### A crystal with a chosen band gap among crystals that contain selenium

The goal here is to find, among 10 crystals that contain selenium, one with a band gap of 1.31 eV, within 0.05 eV. Candidates were calculated one after another with optB88-vdW in SIESTA 5.4.2. Below, each candidate is listed with its formation energy as found in earlier calculations.

| candidate | structure | formation energy (eV/atom) |
|---|---|---|
| TiTeSe | P-6m2 | -0.85 |
| MgZn2Se2S | I-4m2 | -1.05 |
| PtSe2 | CdI2 type | -0.33 |
| GaInSe2 | P-6m2 | -0.57 |
| Ga2In2Se3S | P3m1 | -0.60 |
| VCu3Se4 | P-43m | -0.39 |
| Rb2Pt3Se2S2 | Fmm2 | -0.82 |
| CdSiTe2Se | R3m | -0.10 |
| Zn4CdSe2S3 | R3m | -0.87 |
| Ge7SnSe8 | Cm | -0.33 |

Earlier results for crystals that contain selenium show that those with a higher formation energy mostly have a smaller band gap. This guides the choice of the next candidate.

Starting with MgZn2Se2S, the calculated band gap is 1.97 eV. Above the target, so the search turns to a higher formation energy. For TiTeSe, with a formation energy of -0.85 eV/atom, the result is 0.00 eV. A straight-line estimate through the last two results lands at a formation energy of about -0.98 eV/atom. Since Zn4CdSe2S3, at -0.87 eV/atom, is closest among the rest, it was run next and gave 1.31 eV. That matches the target of 1.31 eV, and the search ends with this crystal.